Here is our question. At which share of Rh replaced by Cu does the volume per atom of Rh (fcc) reach 11.357 Å³, within 0.100 Å³? We answer it with PBEsol calculations in VASP 6.6.1. Keep in mind that only a few settings are available. They are 0, 25, 50, 75 and 100 %.

First we try 50 %. We obtain 12.613 Å³.

The target is lower than this. With only one run, the direction is unknown. So we also calculate at 0 %, which yields 13.501 Å³.

The result moved in the wrong direction. The next run is on the other side, at 75 %. It gives 12.000 Å³.

The last step went the right way. It did not go far enough. So we continue to 100 %, which gives 11.357 Å³.

This value lies within the tolerance. The search ends after four runs.